# Screening crystals of space group I-4m2 that contain boron for a given bulk modulus

This section looks for a bulk modulus of 151.7 GPa, within 8.0 GPa, among 13 crystals of space group I-4m2 that contain boron. We compute the bulk modulus of each candidate separately, with PET-OMat-S in UPET 0.3.1.

Earlier calculations provide the formation energy for each candidate, as listed in the table.

```
candidate    formation energy (eV/atom)
B8BiSb3As4                       0.3208
B3PN2                           -0.5349
Ga3B2N5                         -0.4844
MnCoB2                          -0.4368
TbCoAgB2                        -0.0626
YCoAgB2                         -0.0761
FePdB2                          -0.1280
CoNiB2                          -0.2934
GaB2SbAs2                        0.1475
CoPdB2                          -0.1229
CoPtB2                          -0.0712
In2BP3                           0.0454
Sc2Al4GaBN8                     -1.1008
```

In earlier results for crystals of space group I-4m2 that contain boron, the formation energy and the bulk modulus mostly move in opposite directions. A higher formation energy thus points to a lower bulk modulus. This guides the choice. CoPdB2 is calculated first. It gives 233.7 GPa. This is too high. So a crystal with a higher formation energy is next: B8BiSb3As4, with a formation energy of 0.3208 eV/atom. It gives 105.3 GPa. The last two results suggest, on a straight line, a formation energy of about 0.1605 eV/atom. So GaB2SbAs2 comes next, with 0.1475 eV/atom. It gives 88.0 GPa. The result for GaB2SbAs2 moved away from the target. This goes against the rule of thumb. So the formation energy is not all that counts. The search goes on. Since the result is too low, YCoAgB2 comes next. Its formation energy of -0.0761 eV/atom is lower. The calculation gives 150.9 GPa. This meets the target of 151.7 GPa, so the search ends here.